**Search among films that contain phosphorus for a specified ionisation energy**

A crystal with an ionisation energy of 5.496 eV, within 0.040 eV, was searched for among 15 films that contain phosphorus. To this end, the ionisation energy was computed with VASP 6.6.1, using PBE, for one candidate at a time.

Earlier calculations provide the band gap for every candidate. These values are given below.

```
candidate,crystal structure,film,band gap (eV)
BP(11-20),wurtzite,14.4 Å,0.797
Al3Ga2As3P2(100),Imm2,4.0 Å,1.928
In5SbAsP3(11-20),R3m,4.3 Å,1.584
Ga3AsP2(110),–,"12 Å, As at the surface",1.083
Al3Sb2P(100),I-4m2,8.5 Å,0.676
Al3BP4(010),Cm,5.6 Å,0.746
GaIn4As3P2(100),Imm2,8.5 Å,0.894
AlGaPN(11-20),R3m,7.1 Å,0.973
HgSnPN(11-20),P3m1,3.9 Å,1.250
In4P3N(11-20),R3m,8.1 Å,0.813
ZnP2O6(001),C2/c,9.5 Å,2.418
Al5SbAs3P(11-20),R3m,8.2 Å,0.952
Na3P(0001),P6_3/mmc,4.4 Å,0.452
AgPS3(110),C2/m,11.3 Å,1.508
AlGa2P3(010),Imm2,11.7 Å,1.179
```

For films that contain phosphorus, earlier results indicate that the ionisation energy is mostly higher when the band gap is larger. This relation was applied in selecting the candidates.

The calculation for In4P3N(11-20), chosen as the first candidate, yielded 5.262 eV. The result lay below the target. Accordingly, a candidate with a larger band gap was selected, namely Al5SbAs3P(11-20) (0.952 eV), which gave 5.157 eV. With Al5SbAs3P(11-20), the result departed from the target despite the rule of thumb, so the band gap is evidently not decisive on its own. The search was then continued. Since the value fell short of the target, AlGa2P3(010), with a larger band gap of 1.179 eV, was calculated next, yielding 5.499 eV. This crystal is therefore the one that was sought, and the search was ended.